Screening of crystals of space group R3m by formation energy

Among 11 crystals of space group R3m, a crystal with a formation energy of -0.24 eV/atom, within 0.04 eV/atom, is sought. Calculations with SevenNet-0 in SevenNet are carried out for one candidate after another. Known values of the mean atomic mass for the candidates are given in the following table.

| candidate | mean atomic mass (u) |
|---|---|
| InCuO2 | 52.59 |
| MgMnS2 | 35.84 |
| Co3Ni3Ir | 77.87 |
| Fe2Co2Ni | 57.65 |
| MgZnCd2O4 | 47.31 |
| Cd5Te4Se | 115.14 |
| Al5SbP2N2 | 34.66 |
| KLiBi2O6 | 56.00 |
| In7Au4Sb | 142.78 |
| AlGa4As4P | 63.65 |
| AlAuAsI | 106.44 |

Earlier results for crystals of space group R3m show that those with a higher mean atomic mass mostly have a higher formation energy. This was used to guide the choice of candidates.

The calculation for the first candidate, KLiBi2O6, yields -0.97 eV/atom. The last value lies below the target. Moving to a higher mean atomic mass, AlAuAsI (106.44 u) is calculated, and -0.28 eV/atom is obtained. The target of -0.24 eV/atom is matched within the tolerance by this crystal, and the search was closed after two runs.